We have 13 films that contain tin and want one whose minimum direct gap is 1.664 eV, give or take 0.080 eV. The minimum direct gap is calculated with VASP at the PBEsol level, one crystal at a time.

From earlier calculations we already know the mean nearest-neighbour distance of each candidate:

| candidate | crystal structure | film | mean nearest-neighbour distance (Å) |
|---|---|---|---|
| ZnSnSb2(110) | I-42d | 4.4 Å | 2.66 |
| SnS2(110) | I-42d | 8.1 Å | 2.34 |
| BaSrTiSnO6(100) | I-4 | 8.5 Å | 2.05 |
| SnF2(001) | P4_12_12 | 10.2 Å | 2.10 |
| SnSiO4(100) | Pmn2_1 | 5.9 Å | 1.77 |
| SnPb2TeSe2(010) | Imm2 | 6.2 Å | 2.83 |
| Hf3SnO8(001) | Immm | 10.2 Å | 2.01 |
| Mg2ZnSnO4(110) | I4mm | 6.5 Å | 2.02 |
| Sr2HfSnO6(100) | I4/m | 11.4 Å | 2.11 |
| KSn2AsBr2(11-20) | P-6m2 | 6.3 Å | 2.93 |
| TiSnO4(100) | I-4m2 | 5.8 Å | 1.92 |
| CdSnSb2(11-20) | P3m1 | 4.6 Å | 2.74 |
| ZnSnO3(001) | C2/m | 5.9 Å | 1.93 |

Earlier results for films that contain tin show that those with a larger mean nearest-neighbour distance mostly have a smaller minimum direct gap. We use this to guide our choice. Our first calculation is for BaSrTiSnO6(100), and it gives 2.407 eV. We are above the target, so we go to SnS2(110), whose mean nearest-neighbour distance is larger at 2.34 Å. This gives 1.631 eV. The result is near enough to 1.664 eV, and this crystal is the one we wanted.